### How the biaxial strain in the (111) plane must be set to reach the wanted density in ZnSe (zinc blende)

Which biaxial strain in the (111) plane gives ZnSe (zinc blende) a density of 5.267 g/cm³, within 0.009 g/cm³? Runs with Stillinger-Weber in LAMMPS settle this. We may carry out runs at -1, 0, +1 and +2 % and at no intermediate or additional settings.

Run 1 at +2 %: 5.143 g/cm³. The current result is too low. Given that stretching a crystal usually lowers its density, 0 % is the sensible next choice, and it yields 5.263 g/cm³. This falls within the tolerance, which ends the search.